**Finding a crystal with the wanted minimum direct gap among crystals that contain silicon**

We search 11 crystals that contain silicon for one with a minimum direct gap of 6.507 eV, within 0.200 eV, and calculate each candidate in turn with vdW-DF-cx in SIESTA. We start from the formation energy of each candidate, which earlier calculations provide. These values appear in the table below.

```json
[
  {"candidate": "SiO2", "structure": "I4_1/amd", "formation energy (eV/atom)": -2.68},
  {"candidate": "Si3N4", "structure": "P6_3/m", "formation energy (eV/atom)": -1.33},
  {"candidate": "HfNiSi", "structure": "half-Heusler", "formation energy (eV/atom)": -0.82},
  {"candidate": "CaSiF6", "structure": "Fm-3m", "formation energy (eV/atom)": -3.48},
  {"candidate": "SiSn3O8", "structure": "R-3", "formation energy (eV/atom)": -1.81},
  {"candidate": "Si3N4", "structure": "I-43d", "formation energy (eV/atom)": -1.27},
  {"candidate": "ZrZn4Si2GeN8", "structure": "P1", "formation energy (eV/atom)": -0.95},
  {"candidate": "TiPtSi", "structure": "half-Heusler", "formation energy (eV/atom)": -0.93},
  {"candidate": "SiGeO4", "structure": "Cmmm", "formation energy (eV/atom)": -2.21},
  {"candidate": "ZrSiC2", "structure": "P6_3mc", "formation energy (eV/atom)": -0.02},
  {"candidate": "CdSiAs2", "structure": "I-42d", "formation energy (eV/atom)": -0.08}
]
```

Earlier results for crystals that contain silicon show that those with a higher formation energy mostly have a smaller minimum direct gap. We use this to guide the choice.

We begin with ZrZn4Si2GeN8 and obtain a minimum direct gap of 2.928 eV.

Since the value is too low, we try SiO2, which has a lower formation energy (-2.68 eV/atom). It gives 6.417 eV.

This is the crystal we look for, and no further candidates are needed.